# Finding the pressure at which SrSnO3 (cubic perovskite) reaches a target minimum direct gap

Here the pressure is varied until the minimum direct gap of SrSnO3 (cubic perovskite) comes to 2.6 eV, allowing 0.1 eV either way. Each run is a PBEsol calculation in Quantum ESPRESSO. Runs can be set up at 0, 4, 8 and 16 GPa, but not at any setting other than these.

Starting at 0 GPa, the calculation gives 2.2 eV. At an end of the range, the first value was too low. There is nothing further out to try, so the search steps inward to 4 GPa, where the value is 2.5 eV. That counts as a match for the target, and the search is finished after two runs.